The aim is to find which of 11 films that contain zinc has an ionisation energy of 6.423 eV, to within 0.060 eV. The ionisation energy is calculated for one candidate at a time with PBEsol+D3 in SIESTA 5.4.2. Note on method: the structures were relaxed with PBEsol ahead of, and independently of, the calculations reported here. The band gap of each candidate is known from earlier calculations and is listed below.

| candidate | crystal structure | film | band gap (eV) |
|---|---|---|---|
| MgZn4S5(100) | I-4 | 17.1 Å | 1.660 |
| ZnGeN2(100) | Pna2_1 | 13.6 Å | 1.175 |
| MgZn5O6(10-10) | P31m | 4.9 Å | 2.179 |
| MgZnCd2S4(010) | Cm | 4.0 Å | 3.056 |
| Na2ZnSnO4(010) | C2/m | 6.3 Å | 1.319 |
| Mg3ZnS4(11-20) | R-3m | 3.6 Å | 3.432 |
| Zn2CdSe2S(11-20) | P3m1 | 6.0 Å | 2.152 |
| MgZnO2(10-10) | R-3m | 5.2 Å | 0.705 |
| ZnGeO3(11-20) | R3c | 5.0 Å | 1.293 |
| ZnCd2SeS2(100) | I-4m2 | 4.1 Å | 2.251 |
| MgZnTe2(11-20) | R3m | 6.6 Å | 2.054 |

For films that contain zinc, previous results indicate that the ionisation energy is mostly higher where the band gap is larger, and the search makes use of this. The search starts with Na2ZnSnO4(010), which gives 4.845 eV. With the value below the target, a candidate with a larger band gap is needed, and MgZnCd2S4(010) (3.056 eV) gives 6.396 eV. With this the search is complete after two runs: this is the crystal required.